### Locating the thickness of a film with (100) faces at which GeO2 (rutile) attains a prescribed ionisation energy

We ask what thickness of a film with (100) faces brings the ionisation energy of GeO2 (rutile) to 8.30 eV, allowing a deviation of 0.01 eV. The answer is sought through calculations with PBEsol in GPAW 26.7.0. At our disposal are runs at the settings 6.6, 8.9, 11.1 and 13.3 Å and at no others, and it is within this set that the answer has to be found.

The search opens with a run at 6.6 Å, which gives 8.48 eV. The search began at an end of the available settings, where the result proved too high. With every remaining option on the opposite side, the natural next step was 11.1 Å, and it produced 8.35 eV.

The change was in the right direction but fell short, and a run at 13.3 Å, further along, gives 8.30 eV. This meets the target 8.30 eV within the tolerance, which concludes the search after three runs.